For Nb5CN4 (R-3m), the pressure giving a density of 8.64 g/cm³ (within 0.03 g/cm³) is determined by PET-MAD-S 1.6 calculations in UPET. Results can be obtained for 0, 5, 10 and 20 GPa, but not for intermediate or other settings.

A first run at 0 GPa gives 8.05 g/cm³. The value so far is too low. Since pressure raises the density, the next setting is 10 GPa, which gives 8.34 g/cm³. A linear estimate from the last two runs gives about 20.3 GPa. The closest setting available is 20 GPa, which yields 8.62 g/cm³. The result meets the target of 8.64 g/cm³ within tolerance, so the search stops here, after three runs.

The runs described above are collected below in the order performed.

```
pressure (GPa),density (g/cm³)
0,8.05
10,8.34
20,8.62
```